At which share of Sb replaced by As does the density of Ga2SbP (P-4m2) come to 4.671 g/cm³, give or take 0.010 g/cm³? We answer this with PBE runs in VASP. The available settings are limited to 0, 33.3, 66.7 and 100 %, and the answer must be sought among these.

First run at 100 %: 4.582 g/cm³. First run was at the edge of the available settings, and the value fell short. That leaves only settings on one side to try. Running 33.3 % next: 4.756 g/cm³. A straight line through the last two runs hits the target at about 66 %. The nearest available setting is 66.7 %, which gives 4.676 g/cm³. This falls within the tolerance of the target, and the search ends after three runs.